Goal: an ionisation energy of 5.92 eV, within 0.04 eV, among 9 sheets that contain antimony. Method: r2SCAN+rVV10 in VASP, applied to one candidate after another. The atomic positions and cells had already been relaxed with r2SCAN+D3(BJ).

The following table lists the band gap of the candidates. All values come from earlier calculations.

```
candidate            form  band gap (eV)
BiSb3Te2Se4  single layer            1.1
SbAsO4       single layer            4.3
AgSbP2Se6    single layer            1.6
Ge3Sb2O9         2 layers            3.9
Bi2Sb2Te5Se      2 layers            0.6
Sb4Te5Se         2 layers            0.6
Sb6Te7Se2        2 layers            0.6
BiSb5Te9         2 layers            0.6
Sb2S3            3 layers            1.5
```

For sheets that contain antimony, band gap and ionisation energy tend to rise together. A larger band gap mostly means a higher ionisation energy. This trend steers the search. The first candidate is Bi2Sb2Te5Se. Its ionisation energy comes out as 5.14 eV. The result is too low. AgSbP2Se6 has a larger band gap, namely 1.6 eV. It comes out at 5.61 eV. The last result is too low. So the next candidate has a larger band gap: Ge3Sb2O9, at 3.9 eV. It gives 5.89 eV. That crystal meets the target of 5.92 eV. The search ends after three runs.